Finding the biaxial strain in the (001) plane at which Ge2SiN4 (I-42d) reaches a set maximum zone-centre phonon frequency without LO shift

Aim: find the biaxial strain in the (001) plane at which the maximum zone-centre phonon frequency without LO shift of Ge2SiN4 (I-42d) reaches 900.42 cm⁻¹, within 0.60 cm⁻¹. Calculations with PBEsol in VASP 6.6.1 answer this. The choice of setting is limited to -1.5, -1, -0.5 and 0 %.

The first run, at 0 %, gives 892.56 cm⁻¹. The value from the first run is too low. That run used an extreme setting, so only one direction is left. We take −0.5 % next. The result is 896.43 cm⁻¹. Drawing a straight line through the last two results points to about −1.02 %. The next run is at −1 %, the nearest possible. It gives 900.57 cm⁻¹. This is within the tolerance. The search ends.

Each run described above appears in the table, in the order in which it was made.

| strain (%) | max. phonon at Γ, no LO shift (cm⁻¹) |
|---|---|
| 0 | 892.56 |
| −0.5 | 896.43 |
| −1 | 900.57 |